## Tuning the minimum direct gap of GaBP2 (P3m1) by biaxial strain in the (0001) plane

Calculations with G0W0@PBE in VASP are used to find the biaxial strain in the (0001) plane at which the minimum direct gap of GaBP2 (P3m1) comes to 1.792 eV, to within 0.020 eV. The crystal structures had been relaxed with PBEsol beforehand. Calculations are available only at 0, +1, +2 and +3 %.

Initially, a run is made at +3 %. It returns 1.464 eV. A value that is too low at the very edge of the range leaves only one direction open. Accordingly, +2 % is tried next, with a result of 1.575 eV.

A straight line through the last two runs reaches the target at about 0.0 %. The nearest available setting lies at 0 %, where the result is 1.791 eV. With this result inside the tolerance, the search is complete after three runs.